**Search among films with (10-10) faces that contain arsenic for a specified electron affinity**

To find which of 12 films with (10-10) faces that contain arsenic has an electron affinity of 3.539 eV within 0.050 eV, calculations with HSE06@PBE in GPAW were carried out candidate by candidate. The geometries were taken from an earlier relaxation with PBEsol.

The candidates are listed below together with their band gap, as determined in earlier calculations.

| candidate | crystal structure | film | band gap (eV) |
|---|---|---|---|
| Ga3Sb2As(10-10) | – | 11 Å, As at the surface | 1.105 |
| Ga3As2P(10-10) | P6_3mc | 3.4 Å | 2.616 |
| Ga5InAs6(10-10) | P31m | 6.1 Å | 1.507 |
| GaAs(10-10) | wurtzite | 3.5 Å | 2.423 |
| Li6SbAs(10-10) | R-3m | 6.5 Å | 1.081 |
| AlGa3In2As6(10-10) | P31m | 12.3 Å | 1.635 |
| Al6SbAs3P2(10-10) | P31m | 6.0 Å | 1.516 |
| Ga3SbAs2(10-10) | – | 10 Å, Sb at the surface | 0.758 |
| Al3In3SbAs3P2(10-10) | P31m | 18.6 Å | 1.649 |
| AlAs(10-10) | wurtzite | 17.4 Å | 2.213 |
| Al6SbAs5(10-10) | P31m | 12.2 Å | 1.984 |
| Ga3As2N(10-10) | – | 10 Å, N at the surface | 0.484 |

Among films with (10-10) faces that contain arsenic, a larger band gap has been found in earlier results to go mostly with a smaller electron affinity, and the choice of candidates was guided accordingly. First, Al6SbAs3P2(10-10) was calculated, yielding an electron affinity of 4.237 eV. A crystal with a larger band gap was needed after this high value, and GaAs(10-10), at 2.423 eV, was calculated, giving 3.239 eV. By a linear estimate from the two latest results, the target corresponds to a band gap of about 2.150 eV. The closest remaining candidate, AlAs(10-10) at 2.213 eV, yielded 3.515 eV. With 3.515 eV, AlAs(10-10) lies within the tolerance of the target. The search required three runs.